For YbMg2Bi2 (P-3m1), the biaxial strain in the (0001) plane is sought at which the volume per atom equals 29.159 Å³, with a tolerance of 0.100 Å³. The values are obtained from calculations with PBE in VASP. Results can be obtained at -2.4, -1.2, 0, +1.2 and +2.4 %, and at no other settings.

At 0 %, the first run produces a value of 30.135 Å³. The result so far is too high. The relation that stretching a crystal usually gives it more volume determines the side on which the search continues, and the calculation at -1.2 % yields 29.635 Å³.

A linear estimate based on the last two results places the target near -2.3 %. The run is therefore made at -2.4 %, the closest available setting, and yields 29.135 Å³. This value lies within the tolerance, and the search concludes.

The runs described above are listed in the following table in the order in which they were carried out.

\begin{tabular}{lr}
\hline
strain (\%) & volume per atom (Å³) \\
\hline
0 & 30.135 \\
-1.2 & 29.635 \\
-2.4 & 29.135 \\
\hline
\end{tabular}